Among 10 films that contain nitrogen, we look for one with an ionisation energy of 7.63 eV, to within 0.10 eV. Calculations use HSE06@PBE in GPAW, one candidate per run. The crystal structures had been relaxed with PBE before these calculations.

The candidates and their band gap, as found in earlier calculations, are these:

```json
[
  {"candidate": "GaInN2(100)", "crystal structure": "Pmn2_1", "film": "6.8 Å", "band gap (eV)": 1.79},
  {"candidate": "BN(11-20)", "crystal structure": "wurtzite", "film": "11.5 Å", "band gap (eV)": 5.45},
  {"candidate": "YAl6In2N9(11-20)", "crystal structure": "–", "film": "10 Å, Y at the surface", "band gap (eV)": 2.50},
  {"candidate": "GaBPN(11-20)", "crystal structure": "R3m", "film": "4.8 Å", "band gap (eV)": 1.37},
  {"candidate": "AlGaInN3(11-20)", "crystal structure": "P3m1", "film": "6.6 Å", "band gap (eV)": 2.10},
  {"candidate": "LiPN2(110)", "crystal structure": "I-42d", "film": "8.1 Å", "band gap (eV)": 4.38},
  {"candidate": "Al3B3PN5(11-20)", "crystal structure": "–", "film": "9 Å, P at the surface", "band gap (eV)": 2.87},
  {"candidate": "MgGeN2(11-20)", "crystal structure": "P3m1", "film": "9.7 Å", "band gap (eV)": 1.86},
  {"candidate": "YAl3N4(100)", "crystal structure": "C2/m", "film": "14.8 Å", "band gap (eV)": 2.21},
  {"candidate": "Si2CN4(100)", "crystal structure": "Aea2", "film": "5.5 Å", "band gap (eV)": 4.94}
]
```

Among films that contain nitrogen, a larger band gap has mostly gone with a higher ionisation energy in earlier results, and this guides which candidate we try. The first candidate is GaInN2(100), with an ionisation energy of 6.30 eV. Because the result is too low, LiPN2(110) is calculated next. Its band gap of 4.38 eV is larger, and it yields 7.04 eV. The result is below the target, which points to a crystal with a larger band gap. For BN(11-20), with a band gap of 5.45 eV, the value obtained is 7.58 eV. The result is close enough to 7.63 eV, so we have found the crystal we were after.